The question here is which thickness of a film with (110) faces gives ZnTe (zinc blende) a minimum direct gap of 2.342 eV, to within 0.030 eV. Calculations with r2SCAN, run in GPAW, are used to answer it. Within this protocol, a run can be made at each of 4.4, 8.7, 13.1 and 17.5 Å, and at no setting outside this list.

At 17.5 Å, the starting point, the calculation gives 2.076 eV.
The starting setting was the most extreme one available, and the value it produced was too low. It follows that the answer must lie among the settings on one side only. The next step therefore takes 13.1 Å, with the result 2.169 eV.
The value moved toward the target but did not reach it. Going further, to 8.7 Å, gives 2.341 eV.
That is within the tolerance, and no further run is needed.